# Biaxial strain in the (110) plane and the minimum direct gap of SrF2 (fluorite)

Question: at which biaxial strain in the (110) plane does the minimum direct gap of SrF2 (fluorite) reach 10.23 eV, within 0.01 eV? Calculations with G0W0@PBE in VASP answer it. A relaxation with PBEsol preceded these calculations. Only the following settings are available: -2, -1, 0, +1 and +2 %.

The search begins at −2 %, with a result of 10.35 eV. A value that is too high at an end setting leaves one direction open. The search takes that direction. 0 % gives 10.31 eV.

Go further in the same direction. At +1 %, the result is 10.23 eV. This lies within the tolerance. The search ends.